The question for this entry: which of 11 crystals that contain fluorine has a band gap of 2.739 eV, within 0.200 eV? We calculate the band gap with WC in FLEUR, one candidate at a time. The atomic positions and cell shapes used here were obtained earlier with LDA.

Below is the mean atomic mass of each candidate, known before the search starts.

| candidate | mean atomic mass (u) |
|---|---|
| NaGaF4 (R-3m) | 28 |
| PbClF (half-Heusler) | 87 |
| NaInF4 (R-3m) | 36 |
| NaYF4 (R-3m) | 31 |
| CsPbBr2F (P4/mmm) | 104 |
| CaF2 (fluorite) | 26 |
| CdF2 (fluorite) | 50 |
| CsTlF3 (Fm-3m) | 79 |
| BaClF (half-Heusler) | 64 |
| SrClF (half-Heusler) | 47 |
| Cs2YAgF6 (Fm-3m) | 58 |

Earlier results for crystals that contain fluorine show that those with a higher mean atomic mass mostly have a smaller band gap. We use this to guide the choice among the candidates.

For CaF2, the first candidate, the band gap is 7.604 eV.

To bring the value down we choose a higher mean atomic mass: PbClF has 87 u and gives 3.722 eV.

The linear estimate says a mean atomic mass of about 102 u. We pick CsPbBr2F, whose mean atomic mass of 104 u is the closest available, and obtain 1.521 eV.

Closing this search with no result. The mean atomic mass we need lies between 87 u and 104 u, judging from the results and from the rule we used to choose candidates. There is no candidate left untried in that range. Our best result was 3.722 eV, obtained for PbClF.